### Adjusting strain along [001] under uniaxial stress to reach a chosen volume per atom in InH2F (P4/mmm)

For InH2F (P4/mmm), I searched for the strain along [001] under uniaxial stress that brings the volume per atom to 15.282 Å³ ± 0.020 Å³. All runs used r2SCAN in VASP 6.6.1. I can only run calculations at the following settings: -1.5, -0.75, 0, +0.75 and +1.5 %.

I started at 0 % and obtained 15.104 Å³. At this point the result is too low. I know that stretching a crystal usually gives it more volume, so the next setting to try is +1.5 %. It gave 15.285 Å³. The result lies within the tolerance of the target, so no further runs are needed.